Among 11 crystals that contain scandium, one with an effective hole mass of 2.843 mₑ ± 0.070 mₑ is sought. Each candidate is calculated in turn, using PBEsol in Quantum ESPRESSO 7.5.

For each candidate, the band gap is already available from earlier calculations. Values are listed below.

```json
[
  {"candidate": "RbScSe2", "structure": "R-3m", "band gap (eV)": 1.3},
  {"candidate": "Y2Sc2InN5", "structure": "Cm", "band gap (eV)": 1.0},
  {"candidate": "Y2Sc4AlGaN8", "structure": "P1", "band gap (eV)": 0.5},
  {"candidate": "YScAl2N4", "structure": "C2", "band gap (eV)": 0.9},
  {"candidate": "ScAl2Ga2N5", "structure": "R3m", "band gap (eV)": 2.6},
  {"candidate": "Sc5AlIn2N8", "structure": "P2", "band gap (eV)": 1.3},
  {"candidate": "ScZn2S3F", "structure": "P-6m2", "band gap (eV)": 1.6},
  {"candidate": "ScInSi2O7", "structure": "C2", "band gap (eV)": 3.6},
  {"candidate": "ScAl2InN4", "structure": "P2/m", "band gap (eV)": 1.8},
  {"candidate": "Sc2AlGaS6", "structure": "Cm", "band gap (eV)": 0.6},
  {"candidate": "ScInSiSnO7", "structure": "P1", "band gap (eV)": 2.8}
]
```

The choice relies on earlier results for crystals that contain scandium: where the band gap is larger, the effective hole mass is mostly larger.

First candidate: Sc2AlGaS6. Its effective hole mass is 1.323 mₑ. The value is too low. ScInSiSnO7, with a larger band gap of 2.8 eV, comes next and gives 2.808 mₑ. This is the crystal that was sought. The search ends.